Which biaxial strain in the plane normal to [001] brings the shortest interatomic distance of WSe2 (2H-MoS2 type) to 2.550 Å? We accept results within 0.002 Å. Each run is done with the unnamed plane-wave code at the PBE+D3(BJ) level. The list of possible settings is fixed: -4.25, -1.83, -1.55, -0.64, 0 and +2.46 %. Runs at other settings are not possible.

Run 1 is at -4.25 % and gives 2.512 Å. The last result is too low. The relevant physics is that stretching a crystal usually moves its atoms apart. -1.55 % lies on the side this suggests. Its result is 2.525 Å. A straight line through the last two runs reaches the target at about +3.64 %. The nearest available setting is +2.46 %, which gives 2.550 Å. That is within the tolerance of the target. The search ends here.

This table gathers all runs described so far. Each row is one run, in order.

```
strain (%)  shortest distance (Å)
-4.25                       2.512
-1.55                       2.525
2.46                        2.550
```